Aim: among 10 crystals of three elements, find one with a longitudinal speed of sound of 7.2 km/s, within 0.2 km/s. Candidates are calculated one by one with SevenNet-l3i5 in SevenNet 0.13.0. Listed below, the mean atomic mass of every candidate, known beforehand.

```json
[
  {"candidate": "Fe2CoPt", "structure": "Pmmm", "mean atomic mass (u)": 91.4},
  {"candidate": "BaSiO3", "structure": "cubic perovskite", "mean atomic mass (u)": 42.7},
  {"candidate": "GaInSb2", "structure": "R-3m", "mean atomic mass (u)": 107.0},
  {"candidate": "AlFe2Mo", "structure": "Heusler", "mean atomic mass (u)": 58.7},
  {"candidate": "Al4P3N", "structure": "P-43m", "mean atomic mass (u)": 26.9},
  {"candidate": "YScAl4", "structure": "Pmma", "mean atomic mass (u)": 40.3},
  {"candidate": "La3SnO", "structure": "Pm-3m", "mean atomic mass (u)": 110.3},
  {"candidate": "Sc5InN6", "structure": "Cmmm", "mean atomic mass (u)": 35.3},
  {"candidate": "Al4InSb5", "structure": "Cm", "mean atomic mass (u)": 83.2},
  {"candidate": "AlInO3", "structure": "R-3c", "mean atomic mass (u)": 38.0}
]
```

Among crystals of three elements, those with a higher mean atomic mass have mostly had a lower longitudinal speed of sound in earlier results. The choice follows this trend.

Starting with Fe2CoPt, the longitudinal speed of sound comes out as 5.5 km/s.

A lower mean atomic mass should raise the result. Candidate AlFe2Mo (58.7 u) gives 6.2 km/s.

Being below the target, this result points to a crystal with a lower mean atomic mass. BaSiO3, whose mean atomic mass is 42.7 u, gives 7.3 km/s.

BaSiO3 meets the target with 7.3 km/s, after three runs.